## Finding the strain along [110] under uniaxial stress that gives Ca2LiRuO6 (I4/m) a chosen volume per atom

The question here is at which strain along [110] under uniaxial stress the volume per atom of Ca2LiRuO6 (I4/m) reaches 10.87 Å³, to within 0.01 Å³. We answer it with PBEsol calculations in the unnamed code. The runs are restricted to -0.8, 0, +0.8 and +1.6 %. No other settings can be used.

The search begins with a run at 0 %, giving 10.83 Å³. So far the result is too low, and we know that stretching a crystal usually gives it more volume. That points to +1.6 % as the next setting. It gives 10.92 Å³.

The linear estimate based on the last two results is about +0.71 %, so the next run is at +0.8 %, the nearest available setting. It gives 10.87 Å³. The result lies within the tolerance, which ends the search after three runs.